The aim here is to find, among 10 crystals of space group R-3m that contain silicon, one with an elastic constant C11 of 222 GPa to within 5 GPa. Each candidate is calculated in turn using MACE-MPA-0 in MACE. The mean nearest-neighbour distance of every candidate is already known from earlier calculations. The table below collects these values.

```
candidate   mean nearest-neighbour distance (Å)
Co2NiRuSi4                                 2.38
TaVSi2                                     2.43
Co3Ru2Si10                                 2.35
Co3Ni2Si10                                 2.31
LuSiO                                      2.25
ZrNiSi4                                    2.40
NiRuSi4                                    2.38
HfNiSi4                                    2.39
TiNiSi4                                    2.38
IrRuSi4                                    2.45
```

Among crystals of space group R-3m that contain silicon, earlier results indicate that the mean nearest-neighbour distance and the elastic constant C11 tend to move in opposite directions. This is used to guide the choice.

First up is HfNiSi4, which gives 159 GPa. The value falls short, so we move to Co3Ni2Si10, with a smaller mean nearest-neighbour distance of 2.31 Å, and obtain 288 GPa. A straight line through the last two results puts the target at a mean nearest-neighbour distance of about 2.35 Å. Of the remaining candidates, Co3Ru2Si10 (2.35 Å) comes closest, and it gives 225 GPa. This is the crystal we were looking for, so the search stops here.